**Choosing one of the crystals of space group Pm by its band gap**

Among 10 crystals of space group Pm, I searched for the one whose band gap is 0.41 eV, with a tolerance of 0.07 eV. I calculated the band gap for each candidate in turn using LDA in CP2K. For the geometry of each crystal I used structures relaxed earlier with r2SCAN. For every candidate the mean atomic mass was known beforehand, as shown in the table.

| candidate | mean atomic mass (u) |
|---|---|
| ZrTi3Si2Ge2 | 54.53 |
| Sc3Ga3In2N8 | 42.86 |
| Si5Ge6Sn | 57.91 |
| ScIn3N4 | 55.68 |
| ScAl3N4 | 22.74 |
| MgZn2CdO4 | 41.43 |
| ScGa3N4 | 38.77 |
| AlIn3N4 | 53.43 |
| Sc3Al3B2N8 | 21.84 |
| Bi4IBr3O4 | 105.54 |

I chose the next candidate based on earlier results for crystals of space group Pm, where a higher mean atomic mass usually comes with a smaller band gap.

The search started with MgZn2CdO4, whose band gap turned out to be 0.62 eV.

Since the result was above the target, I moved to a higher mean atomic mass and tried AlIn3N4 (53.43 u), which gave 0.39 eV.

This crystal is the one I was looking for, so the search ended there.